Target: a lattice parameter a of 5.834 Å, within 0.020 Å, among 12 crystals of space group P-42m that contain phosphorus. Calculations run one candidate at a time, with r2SCAN in VASP. The table gives the mean atomic mass of each candidate, known in advance.

| candidate | mean atomic mass (u) |
|---|---|
| Ga4SbAsP2 | 67.2 |
| AlGaIn2P4 | 56.3 |
| AlGa2InP4 | 50.6 |
| In4SbAs2P | 95.2 |
| Ga4SbAs2P | 72.7 |
| MgZn2As2P4 | 47.6 |
| Mg2ZnAs2P4 | 43.1 |
| Al4SbAs2P | 51.3 |
| Al4SbAsP2 | 45.8 |
| Ga4Sb2AsP | 78.5 |
| AlIn7P8 | 67.4 |
| In4SbAsP2 | 89.7 |

Among crystals of space group P-42m that contain phosphorus, a higher mean atomic mass has mostly gone with a larger lattice parameter a in earlier results, so that guides which candidate to try.

1. The first candidate is In4SbAsP2. Its lattice parameter a comes out as 6.115 Å.
2. That is too high, so the next candidate should have a lower mean atomic mass: Ga4SbAsP2, with 67.2 u, which gives 5.671 Å.
3. Following a straight line through the last two results, a mean atomic mass of about 75.5 u should fit. Ga4SbAs2P, with 72.7 u, is the nearest remaining and gives 5.734 Å.
4. A linear estimate from the last two results points to a mean atomic mass near 81.4 u. The closest remaining candidate is Ga4Sb2AsP, at 78.5 u, which gives 5.841 Å.

That matches the target of 5.834 Å within the tolerance. Search done after four runs.